## Controlling the isotopically pure lattice thermal conductivity at 300 K of BaTe (rock salt) with the biaxial strain in the (110) plane: a worked exercise

Our target is an isotopically pure lattice thermal conductivity at 300 K of 5.1 W/(m K) for BaTe (rock salt), with a tolerance of 0.2 W/(m K). The quantity to vary is the biaxial strain in the (110) plane. Calculations are done with PET-OMat-S in UPET. The calculations are limited to the settings -1.5, 0, +1.5 and +3 %.

Step 1: run at 0 %. The value is 6.3 W/(m K).
The value exceeds the target. We do not yet know the direction of change, so a second run is made at -1.5 %. The result is 7.0 W/(m K).
The linear estimate is +2.6 %. Of the available settings, +3 % is nearest. It yields 4.0 W/(m K).
A linear estimate from the last two runs gives about +1.4 %. The nearest setting we can use is +1.5 %. There the value is 5.2 W/(m K).
We are done. The setting +1.5 % gives 5.2 W/(m K), which meets the target of 5.1 W/(m K). In total we needed four runs.

The table that follows repeats each run described above. The runs are given in the order in which they were made.

\begin{tabular}{lr}
\hline
strain (\%) & lattice thermal conductivity at 300 K, single isotopes (W/(m K)) \\
\hline
0 & 6.3 \\
-1.5 & 7.0 \\
3 & 4.0 \\
1.5 & 5.2 \\
\hline
\end{tabular}